Calculations with PBE+D3(BJ) in the unnamed plane-wave code were run for MoTeS (R3m) to find the biaxial strain in the (0001) plane giving a maximum zone-centre phonon frequency without LO shift of 405 cm⁻¹, within 1 cm⁻¹. Runs could be carried out only at -1.2, 0, +1.2 and +2.4 %.

Starting at 0 %, the calculation returned 410 cm⁻¹. This came out too high, but one run alone did not show the direction, so a second run followed at +2.4 %, giving 399 cm⁻¹. From the last two runs, a linear estimate placed the target near +1.1 %. We used the closest available setting, +1.2 %, and obtained 405 cm⁻¹. This met the requirement, and no further runs were made.